We look for a longitudinal speed of sound of 4.5 km/s, within 0.1 km/s, among 10 crystals that contain tellurium. Each candidate gets its own PBEsol calculation in the unnamed code. For each candidate, the volume per atom is known from earlier calculations. The table shows these values.

| candidate | structure | volume per atom (Å³) |
|---|---|---|
| ZnCd4Te4Se | I-4m2 | 31.6 |
| ZnCd3Te2Se2 | P3m1 | 29.5 |
| Mg2Zn4Te3S3 | Cm | 24.7 |
| Zn3CdTe2Se2 | P3m1 | 26.5 |
| BeCu2GeTeSe3 | P1 | 21.1 |
| Mg3TeSeS | P3m1 | 27.1 |
| CrIn2TeO8 | Cmmm | 11.7 |
| Li2CdSiTe4 | I-42m | 29.6 |
| GeSn2TeSe3 | Cm | 26.2 |
| MgCd5Te3Se3 | P3m1 | 30.8 |

For crystals that contain tellurium, volume per atom and longitudinal speed of sound mostly move in opposite directions in earlier results. A larger volume per atom thus points to a lower longitudinal speed of sound. This rule is limited to crystals that contain tellurium.

ZnCd3Te2Se2 is calculated first and gives 3.5 km/s.

Too low. Next comes Mg2Zn4Te3S3, whose volume per atom is smaller at 24.7 Å³. Its result is 4.3 km/s.

This is too low. The next candidate should have a smaller volume per atom. BeCu2GeTeSe3, at 21.1 Å³, gives 4.5 km/s.

This is within the tolerance. The search is complete.